The aim is to establish the share of Ti replaced by Zr for which the Debye temperature of Hf4Ti3IrSi8 (Pm) lies within 0.40 K of 391.80 K. To this end, runs at several settings were made with PET-OMat-S in UPET. Only the settings 0, 33.3, 66.7 and 100 % are accessible to calculation.

The first run, at 0 %, gives 397.63 K. The search began at a setting at the edge of the range, where the value proved too high. This leaves settings on a single side, of which 66.7 % comes next. Its result is 391.63 K.

This value lies within the tolerance, so no further runs are needed. Exactly 391.80 K would, on interpolation between the runs, correspond to a setting of about 64.8 %.